This memo tracks a search: for SnSb (CsCl type), what uniaxial strain along x brings the shortest interatomic distance to 3.246 Å within 0.001 Å? Each run uses PBEsol in the unnamed plane-wave code. We can run the calculations at -1.98, -0.85, 0 and +0.79 % and at no other settings.

The first run, at 0 %, gives 3.237 Å. So far the result is too low. We know that stretching a crystal usually moves its atoms apart, so that points to +0.79 % as the next setting. It gives 3.246 Å. That result is within the tolerance, which wraps up the search after two runs.